Using PySCF with PBEsol, several runs were made to find the pressure at which BaS (rock salt) has a band gap of 2.04 eV, allowing a difference of 0.02 eV. No settings other than 0, 2, 4 and 6 GPa can be used in the calculations.

The search starts at 0 GPa, where the result is 2.10 eV. Since the first result was too high and it came from the setting at the very end of the range, the search had to move in the only direction left. This led to 4 GPa, which gave 1.91 eV. Drawing a straight line through the last two results puts the target at about 1.3 GPa. The closest available setting is 2 GPa, and there the value is 2.00 eV. The search ends without a match. The results for 0 GPa and 2 GPa bracket the target of 2.04 eV, but both are outside the tolerance, and there is no setting between them. The nearest result is 2.00 eV, from 2 GPa. Drawing a straight line between the two results gives an estimate of about 1.2 GPa for the target.